## A target formation energy among crystals that contain tungsten

Task: find, among 12 crystals that contain tungsten, a crystal whose formation energy is −0.384 eV/atom (tolerance 0.030 eV/atom). Method: r2SCAN, program: GPAW 26.7.0, one candidate per run. The mean atomic mass is already known for each candidate and is listed below.

| candidate | mean atomic mass (u) |
|---|---|
| W5Mo3 (P2) | 150.88 |
| Ti3Cu5IrW (Amm2) | 83.74 |
| WSi2GeO8 (P3m1) | 36.72 |
| WMo3 (C2/m) | 117.92 |
| TaNbW12 (Cmmm) | 177.14 |
| W2Si3Ge (I4_1md) | 87.43 |
| NbW2CN2 (P3m1) | 83.44 |
| Ta2WMoP4 (Pmm2) | 95.70 |
| TaW14Mo (I-42m) | 178.17 |
| VW3Si8 (Cmmm) | 68.93 |
| NbWSi4 (I4_1/amd) | 64.85 |
| Co2Cu3IrWMo (Pm) | 97.56 |

Earlier results for crystals that contain tungsten show that those with a higher mean atomic mass mostly have a higher formation energy. This guides the choice of the next candidate.

1. The search begins with W2Si3Ge, which gives −0.179 eV/atom.
2. The value is above the target. The next candidate, NbWSi4, has a lower mean atomic mass of 64.85 u and yields −0.369 eV/atom.

The tolerance is met, and the search ends with this crystal.